**Search over pressure for a given maximum atomic spin moment of Co2Cu4PdPt (P4mm)**

Which pressure brings the maximum atomic spin moment of Co2Cu4PdPt (P4mm) to 2.05 μB, within 0.01 μB? Calculations with LAK, done in VASP, settle this. These calculations start from structures relaxed with another method, PBE. The choice of setting is limited to 0, 5, 10 and 15 GPa.

Start at 0 GPa. The run gives 2.19 μB. The first run used a setting at one end of the range. Its value was too high. Only settings on one side remain. The next run uses 5 GPa. It gives 2.10 μB. Drawing a straight line through the last two results points to about 7.8 GPa. The next run is at 10 GPa, the nearest possible. It gives 2.08 μB. A linear estimate from the last two runs gives about 17.5 GPa. The run is made at 15 GPa, the nearest setting. Result: 2.05 μB. The result is close enough to the target. No further run is needed.